### Determination of the biaxial strain in the (0001) plane that yields a target volume per atom in Mo3Si5C8 (P3m1)

At which biaxial strain in the (0001) plane does the volume per atom of Mo3Si5C8 (P3m1) come to 11.11 Å³, within 0.02 Å³? This is determined from LDA calculations carried out in GPAW. Calculations can be carried out only at -0.75, 0, +0.75 and +1.5 %.

At 0 %, the first calculation yields 10.99 Å³. The current value is too low. It is known that stretching a crystal usually gives it more volume. The search therefore moves to +1.5 %, which yields 11.23 Å³. From a linear estimate based on the last two runs, the target lies at about +0.75 %. The next run is therefore made at +0.75 %, the nearest available setting, and gives 11.11 Å³. Since this is within the tolerance, the search terminates here, having required three runs.